To find which of 10 sheets that contain tantalum reaches a minimum direct gap of 1.600 eV within 0.030 eV, we ran PBEsol calculations in VASP, one candidate at a time.

Each candidate's mean nearest-neighbour distance had been calculated earlier. These values are given below.

```
candidate    mean nearest-neighbour distance (Å)
TaReS4                                    2.3925
Ta2BiPS4O4                                2.0553
TaSbC2                                    2.0885
ScTa2BiS4O4                               2.1770
YTa2BiS4O4                                2.1984
TaNbSe2S2I4                               2.5330
TaReSe2S2                                 2.4323
Ta2MoS6                                   2.4243
TaReSe4                                   2.5173
Ta2BiSbS4O4                               2.1849
```

The choice followed earlier results for sheets that contain tantalum, in which a larger mean nearest-neighbour distance was mostly accompanied by a smaller minimum direct gap. We started with Ta2BiPS4O4, which gave 2.417 eV. Too high. The next candidate, TaReS4, had a larger mean nearest-neighbour distance of 2.3925 Å and came out at 1.584 eV. The result was within the tolerance, and the search ended with this crystal.